Using SIESTA with LDA, we search for the thickness of a hydrogen-capped film with (10-10) faces at which SiSn (P-3m1) has a minimum direct gap of 0.633 eV, to within 0.050 eV. All calculations start from structures relaxed earlier with HSE06. Runs can be done at 3.7, 7.3, 11 and 14.7 Å, but not at any setting in between or beyond.

A first calculation at 3.7 Å yields 1.626 eV. The value from the first run, taken at one end of the settings, is too high. Settings on one side are all that is left to try. Next comes 11 Å, giving 0.793 eV. The change helped, just not enough, so we push on to 14.7 Å. The result there is 0.641 eV. That falls close enough to 0.633 eV, and the search is done.

Here is the full list of runs, kept in the order in which we made them.

\begin{tabular}{lr}
\hline
thickness (Å) & minimum direct gap (eV) \\
\hline
3.7 & 1.626 \\
11 & 0.793 \\
14.7 & 0.641 \\
\hline
\end{tabular}